At which pressure does the shortest interatomic distance of AlNi (CsCl type) reach 2.515 Å, within 0.002 Å? I answer this question with calculations using PBE in the unnamed code. The available data are limited to the settings -2, -1, 0, 0.3, 0.7, 1.5, 3, 5, 7.5 and 10 GPa.

A first calculation at 5 GPa yields 2.481 Å. The value so far is too low. Since pressure usually brings the atoms closer together, I move to 0.3 GPa, which gives 2.504 Å. The straight line through the previous two results meets the target near -1.95 GPa. I chose -2 GPa as the closest setting and obtained 2.516 Å. With this result inside the tolerance, no further runs are needed. The search took three runs.

The table below lists all the runs described above, in the order in which I made them.

| pressure (GPa) | shortest distance (Å) |
|---|---|
| 5 | 2.481 |
| 0.3 | 2.504 |
| -2 | 2.516 |